I ran PBE in CP2K to find the pressure at which Ba3WS6 (Fm-3m) reaches a density of 4.74 g/cm³. The tolerance was 0.02 g/cm³. I can only run it at 0, 1.5, 3 and 4.5 GPa.

I started at 0 GPa. That gives 4.39 g/cm³. Right now the value is too low. Since pressure raises the density, I moved to 1.5 GPa. The value there is 4.52 g/cm³.

From the last two runs, a linear estimate gives about 4.0 GPa. The closest available choice is 4.5 GPa. The result there is 4.74 g/cm³. This is close enough to 4.74 g/cm³. The search ends after three runs.